# The density of Cs2SnCl6 (Fm-3m) as a function of pressure

The aim is to find the pressure that brings the density of Cs2SnCl6 (Fm-3m) to 3.85 g/cm³, to within 0.02 g/cm³. Calculations use PET-OMAD-S in UPET 0.3.1. We can run at 0, 0.5, 1 and 2 GPa only.

At 0 GPa, the first result is 3.58 g/cm³.
So far the result is too low. Given that pressure raises the density, 1 GPa is the natural next step, and it gives 3.85 g/cm³.
The target of 3.85 g/cm³ is thus met within the tolerance after two runs.